Objective: identify which of 10 crystals of three elements has a longitudinal speed of sound of 4.8 km/s, within 0.2 km/s. The longitudinal speed of sound is calculated for one candidate at a time with PBE in VASP 6.6.1. For guidance, the previously known mean atomic mass of each candidate is listed.

\begin{tabular}{lrr}
\hline
candidate & structure & mean atomic mass (u) \\
\hline
Li6MoO6 & R-3 & 18.0 \\
WSnO4 & P4/mmm & 61.1 \\
ScRu3C & Pm-3m & 72.0 \\
Sc4AlN5 & C2/m & 27.7 \\
Cs3Br2Cl & P-6m2 & 99.0 \\
TaNiSi & half-Heusler & 89.2 \\
Cs2BrCl & P4/mmm & 95.3 \\
GaIn3Sb4 & Cm & 112.7 \\
GaIn3S6 & R3 & 60.7 \\
AlFe2W & I4/mmm & 80.6 \\
\hline
\end{tabular}

Earlier results for crystals of three elements show that those with a higher mean atomic mass mostly have a lower longitudinal speed of sound. This guides the choice of candidates.

For Li6MoO6, the first crystal calculated, the longitudinal speed of sound comes out as 7.2 km/s. To lower the result, GaIn3S6 is chosen, whose mean atomic mass is higher (60.7 u). Its value is 4.7 km/s. This crystal meets the criterion, which concludes the search.